Search among 12 crystals that contain titanium for a formation energy of −3.0241 eV/atom, tolerance 0.1000 eV/atom. Each candidate run separately with PBEsol in VASP. Mean atomic mass for all candidates, known beforehand:

```
candidate              mean atomic mass (u)
TiWH2O6 (R3)                           33.0
Ti2SeS (P-6m2)                         51.7
CaTi2S4 (C2/m)                         37.7
TiVSi (P4/nmm)                         42.3
TiSn3Te4S4 (C2/m)                      86.9
Ti4NbN5 (R-3m)                         35.4
Li2ZrTi (Imma)                         38.2
SrHfTiPbO6 (I-4)                       61.7
Ti3NbO8 (P6_3mc)                       30.4
TiW3Si8 (Immm)                         68.7
HfTiSiC (Pmn2_1)                       66.6
TiFeSb (half-Heusler)                  75.2
```

Among crystals that contain titanium, earlier results link a higher mean atomic mass to a higher formation energy in most cases. The choice follows this.

Started with Ti2SeS. Got −1.3878 eV/atom. The value is too high. With a lower mean atomic mass of 30.4 u, Ti3NbO8 is next and gives −2.9600 eV/atom. That matches the target of −3.0241 eV/atom. This is the crystal we looked for.